For Sc3InN4 (C2/m), I want the share of Sc replaced by Al that puts the lattice parameter a at 10.692 Å, within 0.040 Å. The runs use PET-OMat-S in UPET 0.3.1. I could only run the calculations at 0, 33.3, 66.7 and 100 %.

The first run, at 100 %, gives 9.937 Å.

The first run uses the setting at one end of the range and gives a value that is too low. Only settings on one side remain, so 66.7 % comes next. It gives 10.167 Å.

Still short of the target, though on the right track, I continue to 0 % and obtain 10.678 Å.

With this, the search is done. The result is within the tolerance, and it took three runs.